**Finding the pressure at which GaInTeSe (P-6m2) reaches a target lattice parameter c**

At which pressure does the lattice parameter c of GaInTeSe (P-6m2) reach 16.323 Å, within 0.040 Å? We answer this with PBE+D3(BJ) calculations in VASP. The available settings are 0, 1, 2 and 4 GPa. Runs at any other setting are not possible.

Our first calculation is at 0 GPa. It yields 16.638 Å.

With the value too high, and knowing that pressure usually shortens the lattice parameters, we choose 2 GPa. This run gives 16.156 Å.

The linear estimate from the last two runs is about 1.3 GPa. The closest setting we can use is 1 GPa. There the result is 16.347 Å.

This is close enough to 16.323 Å. The search ends after three runs.

Each run is shown below, in the order in which it was made.

```json
[
  {"pressure (GPa)": 0, "c (Å)": 16.638},
  {"pressure (GPa)": 2, "c (Å)": 16.156},
  {"pressure (GPa)": 1, "c (Å)": 16.347}
]
```